Among 14 crystals that contain cadmium, the one with a formation energy of -0.283 eV/atom, within 0.040 eV/atom, is sought. The formation energy is calculated with WC in SIESTA 5.4.2 for one candidate at a time.

For each candidate, the volume per atom obtained in earlier calculations is shown below.

```
candidate	volume per atom (Å³)
K4CdAs2 (R-3m)	37.6
CdHgTeSe (Pmm2)	31.7
Zn3CdO4 (Amm2)	13.2
Cd3Hg2SeS4 (R3m)	26.2
Be3Cd3Se5S (P3m1)	21.5
Mg2Cd3Te5 (R3m)	34.2
ZnCd3Te2S2 (Pm)	28.2
CdHgTeSe (R3m)	32.1
ScCdS2Cl (P2/m)	22.2
ZnCdSeS (P3m1)	23.8
Mg2ZnCdO4 (R3m)	10.4
MgZnCdTe3 (P3m1)	32.3
Mg3Cd3Se5S (P3m1)	26.6
CdS (zinc blende)	24.5
```

Earlier results for crystals that contain cadmium show that those with a larger volume per atom mostly have a higher formation energy. This is used to guide the choice of candidates.

For Zn3CdO4, the first candidate, the calculated formation energy is -1.439 eV/atom. A larger volume per atom is sought in the next candidate because the last result lies below the target. This leads to CdHgTeSe (Pmm2), with 31.7 Å³, which gives -0.305 eV/atom. Since -0.305 eV/atom, obtained for CdHgTeSe (Pmm2), is within the accepted tolerance, CdHgTeSe (Pmm2) is taken as the result of the search.